This search varies the strain along [001] under uniaxial stress for Ti4Si3Ge (Fmmm) until its volume per atom comes within 0.01 Å³ of 14.73 Å³. Each run uses r2SCAN in GPAW. Runs are possible only at -2.4, -1.2, 0, +1.2 and +2.4 %.

At 0 %, the first result is 14.83 Å³.

The current result is too high. It is known that stretching a crystal usually gives it more volume. This points to -2.4 %, which gives 14.69 Å³.

By a straight line through the two latest runs, the target falls at about -1.7 %. The closest setting, -1.2 %, yields 14.75 Å³.

The search ends without a match. The target of 14.73 Å³ lies between the results for -2.4 % and -1.2 %, two neighbouring settings, yet both miss by more than the tolerance. -1.2 % comes closest and gives 14.75 Å³. Linear interpolation puts the target at about -1.6 %.

Here are the runs, listed in the order in which they were carried out.

\begin{tabular}{lr}
\hline
strain (\%) & volume per atom (Å³) \\
\hline
0 & 14.83 \\
-2.4 & 14.69 \\
-1.2 & 14.75 \\
\hline
\end{tabular}